At which biaxial strain in the (100) plane does the density of BiSbAs2O10 (P-1) reach 5.314 g/cm³, within 0.010 g/cm³? Calculations with MACE-MPA-0 in MACE answer this. Results can be obtained at -2, -1, 0, +1 and +2 % only.

The search starts at +2 %. The result is 5.013 g/cm³. So far the value is too low. It is known that stretching a crystal usually lowers its density. This points to 0 % as the next setting. The result is 5.160 g/cm³. A linear estimate from the last two runs puts the target at about -2.1 %. The closest setting on offer is -2 %. It gives 5.309 g/cm³. With 5.309 g/cm³ at -2 %, the target of 5.314 g/cm³ is met.